### Searching crystals that contain aluminium for a set maximum zone-centre phonon frequency without LO shift

The task was to find, among 10 crystals that contain aluminium, one whose maximum zone-centre phonon frequency without LO shift was 294 cm⁻¹ within 20 cm⁻¹. Candidates were calculated one at a time with SevenNet-0 in SevenNet.

From earlier calculations, the candidates had the following values of volume per atom:

```
candidate     structure  volume per atom (Å³)
Al2Ga5Sb4As3        R3m                27.265
Al4GeO8            C2/m                10.204
LuTiAl2O6        P4/mmm                 9.624
Al2Ni         CdI2 type                13.808
AlSb               Pmmn                23.776
AlAuTe2             R3m                31.275
YAl4BN6            P3m1                10.951
Al3Ga2As5           R3m                23.610
La3AlO6             R-3                15.508
LaYAl2O6            R32                10.802
```

Earlier results for crystals that contain aluminium showed that those with a larger volume per atom mostly had a lower maximum zone-centre phonon frequency without LO shift, and this guided the choice. First, AlSb was calculated and gave 180 cm⁻¹. To bring the value up, we picked Al3Ga2As5, with a smaller volume per atom of 23.610 Å³, and obtained 308 cm⁻¹. It met the target of 294 cm⁻¹, so no further crystals were examined.